The lattice parameter b of GaAlAs2 (Cm) as a function of share of As replaced by P

Using PBEsol in the unnamed code, we search for the share of As replaced by P that gives GaAlAs2 (Cm) a lattice parameter b of 11.5846 Å, within a tolerance of 0.0200 Å. In this set of calculations, runs are possible at 0, 33.3, 50, 83.3 and 100 % and nowhere in between.

We start at 0 % and get 12.0214 Å. We started at the edge of the range and landed too high. From here the search can only go one way, so we try 50 %. This gives 11.7919 Å.

Going by a straight line through the two latest runs, the target sits at about 95 %. We run at 100 % and obtain 11.5725 Å. This is within the tolerance, and no further runs are needed.